# Searching among crystals that contain tantalum for a chosen elastic constant C11

Which of 13 crystals that contain tantalum has an elastic constant C11 of 406 GPa, within 10 GPa? The elastic constant C11 is calculated with PBEsol in GPAW, one candidate at a time.

Previous calculations have established the formation energy of all the candidates, which are summarised in the table below.

| candidate | formation energy (eV/atom) |
|---|---|
| TaN (WC type) | -1.331 |
| TaSiC2 (R3m) | 0.107 |
| ZrTaN2 (P-3m1) | -1.310 |
| CaTaNO2 (P4/mmm) | -2.332 |
| TaNbV2C4 (P4/mmm) | -0.513 |
| TaVC (P3m1) | -0.528 |
| TaPbNO2 (P4/mmm) | -1.581 |
| TaCo2Cu (P4/mmm) | -0.165 |
| TaRuGe (P-6m2) | -0.391 |
| TiTaSi2 (R-3m) | -0.307 |
| TaFe2W (Heusler) | 0.006 |
| TaAl2Cu (P4/mmm) | -0.254 |
| Hf3TaC4 (Pm-3m) | -0.933 |

For crystals that contain tantalum, earlier work suggests a general tendency: where the formation energy is higher, the elastic constant C11 is mostly lower. The search makes use of this.

The search starts with CaTaNO2, which gives 459 GPa.

With the value above the target, TaPbNO2 is chosen for its higher formation energy of -1.581 eV/atom. Its result is 422 GPa.

A linear estimate from the last two results gives a formation energy of about -1.256 eV/atom. ZrTaN2 is nearest among those left. Its formation energy is -1.310 eV/atom, and it gives 522 GPa.

With ZrTaN2, the value moved in the wrong direction, a reminder that the formation energy is only a rough guide. The search proceeds. Since the value is too high, the next candidate should have a higher formation energy. TaNbV2C4, with -0.513 eV/atom, gives 606 GPa.

Here the rule of thumb fails: TaNbV2C4 moves the result away from the target, showing that the formation energy does not tell the whole story. The search carries on. Since the value is too high, the next candidate should have a higher formation energy. TaSiC2, with 0.107 eV/atom, gives 400 GPa.

This crystal is therefore the one sought, and the search ends here.